## Finding a crystal with a chosen band gap among crystals that contain germanium

Out of 10 crystals that contain germanium, the goal is one with a band gap of 2.741 eV, within 0.100 eV. Candidates are calculated one after another with PBEsol in ABINIT 10.8.3.

Previous calculations have already provided the formation energy of all candidates, as shown here:

| candidate | formation energy (eV/atom) |
|---|---|
| Li4Ge3SnN4O4 (P1) | -1.19 |
| MgTiAu2Ge2 (R3m) | -0.37 |
| Si3GeSn2N8 (R3m) | -0.49 |
| Cu2GeO3 (Imm2) | -0.86 |
| Zr2Si3GeN8 (R3m) | -0.94 |
| SiGeO4 (P2_12_12) | -2.21 |
| Si5Ge2SnC4 (P3m1) | 0.35 |
| HfSi2GeO8 (Immm) | -2.59 |
| Li8GeSnO8 (Amm2) | -1.96 |
| ZrSi2GeO8 (Cmm2) | -2.56 |

Earlier results for crystals that contain germanium show that those with a higher formation energy mostly have a smaller band gap. That is a useful guide when choosing the next candidate.

1. The calculation for SiGeO4, the first candidate, gives 3.396 eV.
2. Too high. A higher formation energy should help, so Li8GeSnO8 is next, with a formation energy of -1.96 eV/atom, and it gives 3.229 eV.
3. Drawing a straight line through the last two points, the target sits near a formation energy of -1.23 eV/atom. The closest remaining crystal is Li4Ge3SnN4O4, at -1.19 eV/atom, which gives 2.777 eV.

So this crystal is the one, found after three runs.